I am searching for the biaxial strain in the (0001) plane that brings the density of ScIn3O6 (R3) to 6.35 g/cm³, within 0.01 g/cm³. Each run is a MACE-MPA-0+D3(BJ) calculation in MACE. I can only run the calculations at -2.25, -1.5, -0.75 and 0 %.

I started at -1.5 % and got 6.44 g/cm³. Result is too high. From physics, stretching a crystal usually lowers its density. Next I ran 0 %, and it gave 6.35 g/cm³. Done. 0 % gives 6.35 g/cm³, close enough to 6.35 g/cm³.